Target: a shear modulus of 61 GPa, tolerance 3 GPa, among 11 crystals of space group Im-3m that contain aluminium. The calculations use MACE-MPA-0 in MACE 0.3.16 and treat one candidate at a time. The table lists the mean nearest-neighbour distance of every candidate, taken from earlier calculations.

| candidate | mean nearest-neighbour distance (Å) |
|---|---|
| Mn3AlCo4 | 2.483 |
| Ti3NbAl12 | 2.797 |
| Mn3AlIr4 | 2.632 |
| Sc4Al3Cu | 2.908 |
| Ti3AlCu4 | 2.645 |
| TiAl3Ru4 | 2.625 |
| Ti12Al3InN4 | 2.242 |
| Ti4Al6Co7 | 2.478 |
| Ti12AlIn3N4 | 2.266 |
| Al12Ag3Au | 2.858 |
| Al4Ni3Cu | 2.514 |

The choice follows a trend seen in earlier results for crystals of space group Im-3m that contain aluminium. Those with a larger mean nearest-neighbour distance mostly have a lower shear modulus.

The first calculation treats Al12Ag3Au and yields 9 GPa. The result stays under the target. The next candidate, Al4Ni3Cu, has a smaller mean nearest-neighbour distance (2.514 Å) and gives 64 GPa. This is the crystal sought. The search takes two runs in all.